In this example, runs with PBE in VASP are made at different settings of biaxial strain in the (001) plane until the density of Si2Ge3Sn (Cc) lies within 0.01 g/cm³ of 4.55 g/cm³. Only the settings -1.5, -0.75, 0, +0.75 and +1.5 % can be computed.

We begin at 0 %, which yields 4.49 g/cm³. The current value is too low, and stretching a crystal usually lowers its density. Accordingly, -1.5 % is chosen next. It gives 4.60 g/cm³. From a linear estimate based on the last two runs, the target should be reached at roughly -0.82 %. The nearest available setting is -0.75 %, so the next run is made there. It gives 4.55 g/cm³. Since this value is within the tolerance, no further run is needed. In total, the search took three runs.

In order of execution, the runs described above are as follows.

```
strain (%)  density (g/cm³)
0                      4.49
-1.5                   4.60
-0.75                  4.55
```